Searching among crystals that contain zirconium for a given formation energy

We are given 12 crystals that contain zirconium and wish to find one whose formation energy lies within 0.1000 eV/atom of -2.6441 eV/atom. The formation energy is computed for a single candidate at a time, with SevenNet-0 in SevenNet 0.13.0.

The table below gives the mean nearest-neighbour distance of each candidate, taken from earlier calculations.

```
candidate    structure  mean nearest-neighbour distance (Å)
Ba2ZrTiO6         P4mm                                 2.20
Zr3CrN4          Pm-3m                                 2.27
Zr3HfNb2Zn6       Cmm2                                 2.76
CaZrAl2O6          R32                                 1.95
ZrHf2CN2            C2                                 2.27
ZrVRuSi2         I-4m2                                 2.48
ZrSi3O8           P2/m                                 1.82
Mg2ZrTiO6       P4/mmm                                 2.09
ZrGeO3            Amm2                                 1.95
BaSrZrTiO6        Pmmm                                 2.19
Zr3C            P6_322                                 2.31
Ba2ZrTaO6        Fm-3m                                 2.24
```

Previous results for crystals that contain zirconium suggest that a larger mean nearest-neighbour distance generally accompanies a higher formation energy. The choice of candidate is guided by this.

Starting with Zr3C, the calculation gives -0.4866 eV/atom. The result is above the target. The next candidate should have a smaller mean nearest-neighbour distance, and ZrSi3O8, at 1.82 Å, gives -2.6946 eV/atom. So this is the crystal we were seeking, and no further candidates need be examined.